We sought, among 10 crystals of space group Pm-3m, a crystal with an effective hole mass of 0.50 mₑ to within 0.03 mₑ. Candidates were calculated one after another with r2SCAN using VASP 6.6.1. The following table gives the band gap of the candidates, taken from earlier calculations.

| candidate | band gap (eV) |
|---|---|
| Sr3SnTe4 | 0.86 |
| K3TeF | 3.12 |
| Sr3AsBr3 | 1.86 |
| K3SF | 3.10 |
| Mg4SeO3 | 4.06 |
| ScAl3N4 | 2.58 |
| K3SeF | 2.95 |
| Sr4SeS3 | 2.83 |
| Na4Br3Cl | 5.22 |
| MgCd3S4 | 0.70 |

The choice of candidates was guided by earlier results for crystals of space group Pm-3m, in which a larger band gap mostly goes with a larger effective hole mass.

The search started with Sr3SnTe4, whose effective hole mass comes out as 0.10 mₑ.

The value lies below the target. The next candidate, ScAl3N4, has a larger band gap of 2.58 eV and gives 0.43 mₑ.

Linear estimation from the two most recent results points to a band gap of about 2.94 eV. Among the remaining crystals, K3SeF, with 2.95 eV, is closest and gave 0.93 mₑ.

A straight line through the two most recent results meets the target at a band gap near 2.63 eV. The nearest remaining candidate, Sr4SeS3 with 2.83 eV, gives 0.53 mₑ.

As this value matches the target within the tolerance, the search ends with this crystal, after four runs in total.